For Sc3AlN4 (Cmmm), the strain along [001] under uniaxial stress is sought at which the maximum zone-centre phonon frequency without LO shift equals 684.0 cm⁻¹ to within 0.7 cm⁻¹. The runs use PBEsol in the unnamed code. Calculations can be done at -1, 0, +1 and +2 % and at no other setting.

Starting at -1 %, the result is 697.2 cm⁻¹. A value that is too high at the outermost setting leaves a single direction open. The search therefore continues with 0 % and obtains 692.0 cm⁻¹. The last two runs, joined by a straight line, point to about +1.5 %. At +2 %, the nearest setting available, the result is 684.2 cm⁻¹. This is within the tolerance, and the search ends.

All runs described in this section are collected in the following table in the order they were carried out.

\begin{tabular}{lr}
\hline
strain (\%) & max. phonon at Γ, no LO shift (cm⁻¹) \\
\hline
-1 & 697.2 \\
0 & 692.0 \\
2 & 684.2 \\
\hline
\end{tabular}